At which biaxial strain in the (001) plane does the in-plane stress of BiSb (P2/c) come to 1.10 GPa, within 0.10 GPa? This is determined below with PBEsol in VASP. The settings considered here are restricted to -1, -0.5, +0.5 and +1 %.

The first run, at -0.5 %, yields -0.62 GPa.
It is known that more stretching needs more tensile stress. With the current value too low, the calculation was therefore repeated at +0.5 %, which yielded 0.57 GPa.
A linear estimate from the last two runs places the target near +0.95 %. The closest setting available is +1 %, and it yields 1.09 GPa.
The target is thus reached within the tolerance, and the search was completed after three runs.